## The biaxial strain in the (0001) plane required for a target volume per atom of Ta5Al2C3 (R-3m)

The task is to find the biaxial strain in the (0001) plane at which Ta5Al2C3 (R-3m) has a volume per atom of 14.144 Å³, within 0.040 Å³, using PBE in VASP 6.6.1. Calculations are available only at the following settings: -2, -1, 0, +1 and +2 %.

A first run is made at +1 %. It gives 14.001 Å³. The result is too low, and because stretching a crystal usually gives it more volume, the next setting is +2 %. It yields 14.163 Å³. This is within the tolerance, which ends the search after two runs.